Problem: from 10 crystals that contain titanium, find a crystal with a density of states near the Fermi level of 0.76 states/eV per atom (tolerance 0.02 states/eV per atom). The density of states near the Fermi level is computed with r2SCAN in the unnamed plane-wave code for one candidate at a time.

The table below gives the volume per atom of every candidate, taken from earlier calculations.

```
candidate  structure  volume per atom (Å³)
HfTiSi        P4/nmm                 17.10
Ti2RuC      P6_3/mmc                 12.58
ZrTi3N4       P4/mmm                 10.24
SrTiN2         P-6m2                 15.80
Ti3W5            R32                 16.16
TiWPC            R3m                 12.73
TiAlCuRh       F-43m                 13.82
SrZrTi2O6     P4/mmm                 11.54
TiTaCN          P3m1                 10.38
Ti2VMoN2        Imm2                 11.88
```

Among crystals that contain titanium, earlier results show a common trend: the larger the volume per atom, the higher the density of states near the Fermi level, in most cases. This trend directs the search.

The calculation for SrTiN2, the first candidate, gives a density of states near the Fermi level of 0.16 states/eV per atom.

Since the value falls short of the target, we turn to a crystal with a larger volume per atom, HfTiSi (17.10 Å³). Its result is 0.78 states/eV per atom.

Since this value is within the tolerance of the target, the crystal is the one sought, found after two runs.